## Setting the net spin moment per atom of MnAu2 (I4/mmm) by varying the thickness of a film with (001) faces

This part of the report searches for the thickness of a film with (001) faces that gives MnAu2 (I4/mmm) a net spin moment per atom of 1.334 μB, within 0.005 μB, based on calculations with LDA in SIESTA. Only the settings 4.3, 8.7, 13 and 17.4 Å were available for the runs.

I started with a run at 4.3 Å, which gives 1.439 μB.

Run one used an end setting and came out too high. That leaves settings on one side only. Next is 8.7 Å, which gives 1.373 μB.

The previous step went the right way without getting far enough, and so the next run at 13 Å, further on, gives 1.348 μB.

The last step went in the right direction but not far enough, so the next run was made further on at 17.4 Å, which gives 1.335 μB.

As this falls within the allowed deviation from 1.334 μB, the search stopped here, having taken four runs in total.